Dependence of the density of CoNiIrSi6 (I4mm) on the pressure

This section describes how I searched for the pressure at which the density of CoNiIrSi6 (I4mm) equals 6.485 g/cm³ within 0.020 g/cm³, with calculations at the PBE level in SIESTA. Only 0, 3, 6 and 12 GPa can be used as settings.

I started at 12 GPa, which gives 6.697 g/cm³.

I found the value to be too high. As pressure raises the density, the next setting to try was 6 GPa, and it gave 6.495 g/cm³.

That is close enough to the target of 6.485 g/cm³, and no further runs were needed.